**Finding the biaxial strain in the (0001) plane that gives LaGaO3 (R-3c) the wanted mean nearest-neighbour distance**

The task is to find the biaxial strain in the (0001) plane at which the mean nearest-neighbour distance of LaGaO3 (R-3c) reaches 2.0723 Å, within 0.0020 Å. We answer this with PET-MAD-S 1.6+D3(BJ) calculations in UPET 0.3.1. The settings we are able to run are -1.2, 0, +1.2 and +2.4 %, and no others.

Starting at 0 %, we obtain 2.0581 Å. A value that is too low has to be corrected, and because stretching a crystal usually moves its atoms apart, the correction means going to +1.2 %. That run gives 2.0718 Å. The result lies within the tolerance, which completes the search.